### Which of the crystals that contain silver has the wanted mean nearest-neighbour distance

The target is a mean nearest-neighbour distance of 3.00 Å, within 0.02 Å. There are 13 crystals that contain silver to choose from. Each is calculated in turn with PET-OMAD-S in UPET 0.3.1. The table below gives the mean atomic mass of each candidate, which is already known.

| candidate | structure | mean atomic mass (u) |
|---|---|---|
| Ag3Pd | Cu3Au type | 107.5 |
| TlAgI2 | I4/mcm | 141.5 |
| Cu2AgAuPd2Sn2 | Pm | 110.3 |
| Cd2AgAuSb2 | P-4m2 | 128.9 |
| Al2Cu5Ag | R-3m | 59.9 |
| Li4AlAgSn2 | C2/m | 50.0 |
| In3AgAs2Se2 | P-4m2 | 95.0 |
| CdAg2SnS4 | Pmn2_1 | 71.9 |
| NaAgBrCl | R3m | 61.6 |
| LiAgSe | P4/mmm | 64.6 |
| Li5AgTe3 | P-62m | 58.4 |
| Tl2AgBiCl6 | Fm-3m | 93.8 |
| ScAgO2 | P6_3/mmc | 46.2 |

Earlier results for crystals that contain silver show a trend. Those with a higher mean atomic mass mostly have a larger mean nearest-neighbour distance. We use this to guide the choice.

1. The first candidate is CdAg2SnS4. Its mean nearest-neighbour distance comes out at 2.45 Å.
2. This is under the target. Next is TlAgI2, with a higher mean atomic mass of 141.5 u. The result is 3.01 Å.

This crystal meets the target. The search took two runs.